At which pressure does Ba2ZrTiO6 (P4/mmm) have a lattice parameter a of 4.1301 Å, within 0.0060 Å? We answer this question with rigid-ion Morse calculations in LAMMPS. The calculations are possible at 0, 4, 8 and 16 GPa and at no other setting.

The search starts at 0 GPa, where the result is 4.1470 Å. So far the result is too high. We know that pressure usually shortens the lattice parameters. This points to 8 GPa, which yields 4.0888 Å.

A linear estimate from the last two points puts the target at about 2.3 GPa. The closest setting available is 4 GPa, and it yields 4.1163 Å. Settings 0 GPa and 4 GPa sit next to each other, and their results enclose 4.1301 Å. Neither one is close enough, so the search ends without a match. The nearest result comes from 4 GPa (4.1163 Å). Interpolating linearly between them gives about 2.2 GPa.